Here 11 crystals of space group Pm-3m are screened for a shear modulus of 57 GPa, with a tolerance of 6 GPa, by calculating one candidate after the other with PET-OMAD-S in UPET.

Here are the values of mean nearest-neighbour distance for the candidates, all from earlier calculations:

```json
[
  {"candidate": "Sr3PbS4", "mean nearest-neighbour distance (Å)": 2.9779},
  {"candidate": "Mg8Ge3Sn", "mean nearest-neighbour distance (Å)": 2.7844},
  {"candidate": "NaLi3Br4", "mean nearest-neighbour distance (Å)": 2.7854},
  {"candidate": "ZrHf3C4", "mean nearest-neighbour distance (Å)": 2.3125},
  {"candidate": "K3NaI4", "mean nearest-neighbour distance (Å)": 3.4394},
  {"candidate": "Hf3NbC4", "mean nearest-neighbour distance (Å)": 2.2821},
  {"candidate": "K4H3Br", "mean nearest-neighbour distance (Å)": 3.0404},
  {"candidate": "CdNi3C", "mean nearest-neighbour distance (Å)": 2.0610},
  {"candidate": "Zr4CN3", "mean nearest-neighbour distance (Å)": 2.2901},
  {"candidate": "Sc3InO", "mean nearest-neighbour distance (Å)": 2.3770},
  {"candidate": "NaAg3Cl4", "mean nearest-neighbour distance (Å)": 2.7361}
]
```

Earlier results for crystals of space group Pm-3m show that those with a larger mean nearest-neighbour distance mostly have a lower shear modulus, which helps guide the choice of the next candidate.

Starting with K4H3Br, the calculation gives 9 GPa.

Being too low, this calls for a candidate with a mean nearest-neighbour distance that is smaller. NaAg3Cl4, at 2.7361 Å, gives 11 GPa.

The value falls short, so the next choice is Sc3InO, whose mean nearest-neighbour distance of 2.3770 Å is smaller. Its result is 60 GPa.

That matches the target of 57 GPa, and the search ends after three runs.